The task is to find, among 8 crystals that contain antimony, one with an effective electron mass of 0.12 mₑ, give or take 0.02 mₑ. Each candidate is calculated in turn with PBEsol in GPAW.

Previous work has computed the band gap for each candidate. The table collects these values.

| candidate | band gap (eV) |
|---|---|
| Al6Sb3As2P (P31m) | 0.3 |
| LiSbTe2 (Fd-3m) | 0.9 |
| Cs2Mg2SbP (P4mm) | 0.9 |
| KZnSb (P6_3mc) | 0.3 |
| AgSbF4 (Pmn2_1) | 2.3 |
| K2BiSbF12 (Cmmm) | 3.3 |
| Al2GaSb2P (Imm2) | 0.5 |
| NaSbTeSe (P3m1) | 0.3 |

For crystals that contain antimony, the band gap and the effective electron mass tend to rise together. Earlier results show that a larger band gap mostly means a larger effective electron mass. The search follows that hint. The first calculation is for K2BiSbF12. It yields 2.01 mₑ. This is above the target. A candidate with a smaller band gap should help, and Al6Sb3As2P has one, at 0.3 eV. Its result is 0.12 mₑ. This crystal matches 0.12 mₑ closely enough. The search is over.